Which strain along [100] under uniaxial stress gives Mg2ZnO3 (I4/mmm) a uniaxial stress of 1.44 GPa, within 0.40 GPa? Runs with SevenNet-0 in SevenNet 0.13.0 are carried out until this is settled. Each run must use one of the following settings: -1.6, -0.8, +0.8 and +1.6 %.

The run at −1.6 % serves as a starting point and gives −3.75 GPa.

It is known that more stretching needs more tensile stress. With the present value too low, the search therefore continues with +0.8 %, and the result is 1.69 GPa.

With this value the target of 1.44 GPa is met within the tolerance, and the search is finished.

If one interpolates between the runs, the value 1.44 GPa itself corresponds to a setting of about +0.690 %.